For Al2CS (R3m), we look for the share of Al replaced by Ge that brings the lattice parameter a to 3.4576 Å, within 0.0020 Å. The runs are done with PET-OMat-S in UPET. Runs can only be done at 0, 7.14, 12.5 and 25 %. Nothing in between is available.

At 12.5 %, the first calculation yields 3.4484 Å.

With the value too low and no trend from one run, the next calculation at 25 % gives 3.4279 Å.

From a linear estimate through the last two points, the target lies near 6.9 %. The closest available setting, 7.14 %, yields 3.4529 Å.

Not far enough yet, so the search moves on to 0 %, which gives 3.4585 Å.

This meets the tolerance, which ends the search after four runs.

Each run described in this section is given in the table, ordered by when it was made.

| share replaced (%) | a (Å) |
|---|---|
| 12.5 | 3.4484 |
| 25 | 3.4279 |
| 7.14 | 3.4529 |
| 0 | 3.4585 |